At which pressure does GaP (R-3m) attain a minimum direct gap of 1.257 eV, within 0.008 eV? LDA calculations in Quantum ESPRESSO 7.5 address this. The accessible settings are limited to 0, 4, 8 and 12 GPa.

The first run, at 12 GPa, gives 1.292 eV. Here the first setting, taken from one end of the range, gave too high a result. Consequently, the search moves to 4 GPa, which gives 1.261 eV. Since this matches the target of 1.257 eV within the tolerance, no further runs are needed.